Target: an effective hole mass of 1.5 mₑ, within 0.1 mₑ, for one of 12 crystals that contain niobium. Calculations are done one at a time with PBEsol in GPAW. From previous calculations, the minimum direct gap of each candidate is listed below.

```
candidate	structure	minimum direct gap (eV)
NbFeBi	half-Heusler	1.297
Ba3Nb4Pb3S16	C2/m	1.523
NbRhPb	half-Heusler	1.021
TaNbIn2O8	P2	3.543
NbRhGe	half-Heusler	0.971
NbFeAs	half-Heusler	1.294
NbInO4	Cmmm	2.055
Lu2ScNbO7	Cm	4.101
Ba2LaNbO6	C2/m	3.261
TaNbO5	Pmn2_1	2.890
LuNbO4	P-4m2	1.952
TaNbAg2O6	R-3	1.448
```

For crystals that contain niobium, earlier results link a larger minimum direct gap with a larger effective hole mass in most cases. Candidates are picked with this in mind. Beginning with NbRhPb gives 0.4 mₑ. The result is below target. Next comes TaNbO5, whose minimum direct gap is larger at 2.890 eV, and it gives 2.2 mₑ. Linear estimate: target at a minimum direct gap near 2.163 eV. Of the remaining candidates, NbInO4 at 2.055 eV comes closest. Result: 1.9 mₑ. The result is above target. Next comes NbFeBi, whose minimum direct gap is smaller at 1.297 eV, and it gives 0.9 mₑ. Drawing a straight line through the two latest points gives a minimum direct gap of roughly 1.752 eV. LuNbO4, with 1.952 eV, is nearest and yields 1.5 mₑ. It meets the target of 1.5 mₑ. This is the crystal sought.